Search over the biaxial strain in the (001) plane for a target density of W18O49 (P2/m)

I wanted to know at which biaxial strain in the (001) plane the density of W18O49 (P2/m) would come to 7.89 g/cm³, within 0.01 g/cm³. This was worked out with HSE12 calculations in the unnamed plane-wave code. Calculations could be done only for the settings -0.75, 0, +0.75 and +1.5 %, and no values between or beyond these were available.

At 0 %, the first calculation gave 7.81 g/cm³. At this point the value was too low. From physics, stretching a crystal usually lowers its density. Following this, -0.75 % was run next and gave 7.89 g/cm³. The result was within the tolerance, and the search ended here after two runs.